Finding the biaxial strain in the (0001) plane that gives NbMoN2 (P-6m2) the wanted in-plane stress

We need the biaxial strain in the (0001) plane that brings the in-plane stress of NbMoN2 (P-6m2) to 6.4 GPa, within 1.0 GPa. Runs are made with PBEsol in GPAW 26.7.0. Results can be obtained only for -2, -1, +1 and +2 %.

At +2 %, the first calculation gives 13.2 GPa. The last result was too high. The next step follows because more stretching needs more tensile stress. It is +1 %, which gives 6.8 GPa. Result accepted: +1 %, with 6.8 GPa. Total: two runs.